Our target is a mean nearest-neighbour distance of 2.2016 Å for ScN (rock salt), within 0.0040 Å, and the setting to vary is the thickness of a film with (001) faces. Each run is a PET-MAD-S 1.6 calculation in UPET 0.3.1. Any answer has to come from a short list, since runs are available at 4.5, 9, 13.5 and 18.1 Å and nowhere in between.

A first calculation at 18.1 Å comes out at 2.2121 Å. The search began at an extreme setting, and the result came out too high. That leaves settings on one side only. Trying 13.5 Å next gives 2.2032 Å. Close enough to the target of 2.2016 Å, that result ends the search.